The question is which of 9 crystals that contain selenium has a density of states near the Fermi level of 0.242 states/eV per atom, within 0.010 states/eV per atom. The density of states near the Fermi level is calculated with PBEsol in SIESTA, one candidate at a time. Earlier calculations give the following mean nearest-neighbour distances for the candidates:

| candidate | structure | mean nearest-neighbour distance (Å) |
|---|---|---|
| Cu3AsSe4 | I-42m | 2.409 |
| NiCuTeSe | R3m | 2.527 |
| CaPd5Se | P4/mmm | 2.635 |
| HfTiSe4 | R-3m | 2.591 |
| GaSbTe2Se | C2 | 2.705 |
| Mo4Se3 | R-3m | 2.527 |
| LiBiSe3 | R-3c | 2.552 |
| Cu4TeSe5 | I4/m | 2.562 |
| Ni2TeSe | P-6m2 | 2.520 |

What helps in picking candidates is that, for crystals that contain selenium, earlier results mostly pair a larger mean nearest-neighbour distance with a lower density of states near the Fermi level.

1. Starting with CaPd5Se, the result is 0.373 states/eV per atom.
2. We are above the target, so I chose GaSbTe2Se, which has a larger mean nearest-neighbour distance (2.705 Å). The calculation gives 0.241 states/eV per atom.

So this crystal is the one, found after two runs.